**Tuning the minimum direct gap of Li2NbBiO6 (R3) by varying the biaxial strain in the (0001) plane**

We sought the biaxial strain in the (0001) plane at which the minimum direct gap of Li2NbBiO6 (R3) reaches 1.62 eV, within 0.01 eV. The minimum direct gap was calculated with PBEsol in Quantum ESPRESSO 7.5. Only 0, +1.5, +3 and +4.5 % are available as settings for the runs.

A first calculation at +3 % yields 1.49 eV. The value falls short of the target. A second run at +4.5 % gives 1.29 eV. A straight line through the last two runs points to about +2.0 %. The run at +1.5 %, the nearest setting, gives 1.59 eV. The step was in the right direction but too short. A run at 0 % gives 1.64 eV. No available setting reaches 1.62 eV within the tolerance. The two neighbouring settings 0 % and +1.5 % give results on either side of it. Of these, 0 % is closer, with 1.64 eV. Linear interpolation places the target at about +0.6 %.